Among 8 crystals of space group F-43m that contain tin, we seek one whose mean nearest-neighbour distance is 2.929 Å, to within 0.030 Å. Each candidate is calculated in turn with SevenNet-0, using SevenNet 0.13.0.

The known values of the mean atomic mass for the candidates are given in the following table.

| candidate | mean atomic mass (u) |
|---|---|
| CaZrSnPbO6 | 55.32 |
| CaTiSnPbO6 | 50.98 |
| MgAu4Sn | 155.15 |
| AgAu2Sn | 155.13 |
| MgAgAuSn | 111.96 |
| MgPt4Sn | 153.89 |
| CaHfSnPbO6 | 64.05 |
| Zr6SnPbO8F12 | 43.90 |

Earlier results for crystals of space group F-43m that contain tin show that those with a higher mean atomic mass mostly have a larger mean nearest-neighbour distance as well. This guides the choice of the next candidate.

We begin with CaHfSnPbO6, for which the calculation gives 2.224 Å. As the result is too low, we proceed to MgAu4Sn, whose mean atomic mass of 155.15 u is higher. The calculation gives 2.948 Å. The value is within the tolerance of the target, and this crystal is the one sought.